We look for a crystal with a band gap of 1.325 eV, within 0.100 eV, among 13 crystals that contain gallium. Each candidate is calculated separately with optB88-vdW, using VASP. The calculations start from structures that had previously been relaxed with r2SCAN.

The following table lists the candidates together with their known mean atomic mass.

| candidate | structure | mean atomic mass (u) |
|---|---|---|
| InGaZnO4 | R3m | 45 |
| Ga2In3As3P2 | R3m | 77 |
| AlGa2InSb4 | Pmm2 | 96 |
| CaGa2 | P6_3/mmc | 60 |
| Ga2SiGeO7 | Cm | 32 |
| Li2GaInS4 | I-4 | 41 |
| Ga4GeSb2Te | Fmm2 | 90 |
| GaSb | P4/mmm | 96 |
| Ga3In2N5 | I-4m2 | 51 |
| GaMo2C | P6_3/mmc | 68 |
| LaGa2BiO6 | I-42m | 58 |
| GaCuO2 | R-3m | 41 |
| Ga2HgSe4 | I-4 | 94 |

The search is guided by a trend seen in earlier results for crystals that contain gallium, where a higher mean atomic mass mostly comes with a smaller band gap. Starting with Ga2In3As3P2, we obtain 0.000 eV. As the result falls short of the target, we turn to a crystal with a lower mean atomic mass, namely InGaZnO4 (45 u), which yields 1.273 eV. That value is close enough to the target of 1.325 eV, so this crystal is the one sought.